We have 13 crystals of four elements and want the one with an effective hole mass of 2.738 mₑ, allowing 0.100 mₑ. The effective hole mass is calculated with PBE in the unnamed plane-wave code for one candidate at a time. From earlier calculations we already know the minimum direct gap of every candidate. Here they are:

<table>
<tr><th>candidate</th><th>structure</th><th>minimum direct gap (eV)</th></tr>
<tr><td>ZrHfSn2O8</td><td>Pmmm</td><td>1.78</td></tr>
<tr><td>ZrHf2SnO8</td><td>I-42m</td><td>3.74</td></tr>
<tr><td>Al3GaInAs5</td><td>R3m</td><td>0.33</td></tr>
<tr><td>CaTiSO2</td><td>P3m1</td><td>1.93</td></tr>
<tr><td>MgZn2SeS2</td><td>P3m1</td><td>1.68</td></tr>
<tr><td>ScSbTeS2</td><td>Imm2</td><td>0.72</td></tr>
<tr><td>Y2ScAlN4</td><td>P-42m</td><td>0.90</td></tr>
<tr><td>GaIn2BN4</td><td>Pm</td><td>0.46</td></tr>
<tr><td>Sr4AlSbO8</td><td>C2/m</td><td>2.80</td></tr>
<tr><td>MgZnCdTe3</td><td>P3m1</td><td>0.97</td></tr>
<tr><td>HfSiGe2O8</td><td>Pmmm</td><td>1.37</td></tr>
<tr><td>La2ScAlO6</td><td>P-6m2</td><td>3.34</td></tr>
<tr><td>Hf2SiSnO8</td><td>I-4m2</td><td>3.37</td></tr>
</table>

For crystals of four elements, a larger minimum direct gap mostly goes with a larger effective hole mass, according to earlier results. This helps us decide which candidate to try.

First we calculate Hf2SiSnO8 and obtain 3.723 mₑ.

That is too high, so the next candidate should have a smaller minimum direct gap: CaTiSO2, with 1.93 eV. It gives 0.802 mₑ.

From a linear estimate based on the last two runs, the target should lie at a minimum direct gap near 2.88 eV. The closest candidate left is Sr4AlSbO8, with 2.80 eV. Its result is 2.684 mₑ.

We are within the tolerance now, so the search stops here with this crystal after three runs.